**Tuning the density of Al (fcc) by share of Al replaced by Cu**

Which share of Al replaced by Cu gives Al (fcc) a density of 4.3 g/cm³? The tolerance is 0.3 g/cm³. Runs with r2SCAN in the unnamed plane-wave code settle this. Only the settings 0, 25, 50, 75 and 100 % are available for runs.

A first calculation at 50 % yields 5.8 g/cm³. The target is lower. With one run only, the way to go is unclear. The next run is at 75 %. It gives 7.5 g/cm³. A linear estimate from the last two runs puts the target near 28 %. The run is made at 25 %, the closest setting. The result is 4.1 g/cm³. This is close enough to the target. No further runs are needed.